The question is which biaxial strain in the (001) plane brings the density of Zr2TiWSi4 (Pm) to 6.781 g/cm³, within 0.010 g/cm³. Calculations with r2SCAN in VASP answer it. The available settings are limited to 0, +0.75, +1.5 and +2.25 %.

Run 1 at 0 % yields 6.863 g/cm³.

Stretching a crystal usually lowers its density. With the value too high, the next run uses +0.75 % and gives 6.807 g/cm³.

The value moved toward the target without reaching it, so the next run goes further, to +1.5 %. It gives 6.752 g/cm³.

Settings +0.75 % and +1.5 % are neighbours, and the target 6.781 g/cm³ falls between their results. Both lie outside the tolerance, so no setting is accepted. +0.75 % comes closest, with 6.807 g/cm³. By linear interpolation the target corresponds to roughly +1.10 %.

All runs described above are listed below in the order performed.

```
strain (%)  density (g/cm³)
0                     6.863
0.75                  6.807
1.5                   6.752
```